This search covers 13 crystals of four elements. The goal is a formation energy of -1.320 eV/atom within 0.100 eV/atom, and candidates are calculated one after another using PBE in VASP 6.6.1. The mean atomic mass is already known for every candidate and is listed below.

| candidate | structure | mean atomic mass (u) |
|---|---|---|
| ScZn2Al3O8 | Cm | 27.5 |
| Zr2HfSiO8 | P-4m2 | 43.1 |
| In5Sb2As2P | Cm | 99.8 |
| Ga6Sb2As3P | P3m1 | 76.5 |
| Al2GaIn3P6 | P1 | 54.5 |
| CrMoTeO9 | Amm2 | 35.0 |
| Pr3HoAlFe | F-43m | 111.7 |
| Ho3Ga2Fe4Si2 | Immm | 83.1 |
| Ho3Mn2Ag3S8 | P-4 | 74.0 |
| GaIn5Sb5As | Cm | 110.6 |
| Na2SnPbI6 | P4/m | 113.3 |
| AlAgSeS | R3m | 61.5 |
| Al3Ga2Sb4As | R3m | 78.2 |

Among crystals of four elements, a higher mean atomic mass has mostly gone with a higher formation energy in earlier results, and this guides which candidate to try next. Starting with Na2SnPbI6, we obtain -0.852 eV/atom. To bring the value down toward the target, we try a lower mean atomic mass. In5Sb2As2P, at 99.8 u, gives -0.170 eV/atom. In5Sb2As2P went the wrong way, contrary to the rule of thumb. Clearly the mean atomic mass does not decide everything here, and we carry on. To bring the value down toward the target, we try a lower mean atomic mass. Ho3Mn2Ag3S8, at 74.0 u, gives -1.281 eV/atom. That result is within the tolerance, so this crystal is the one sought.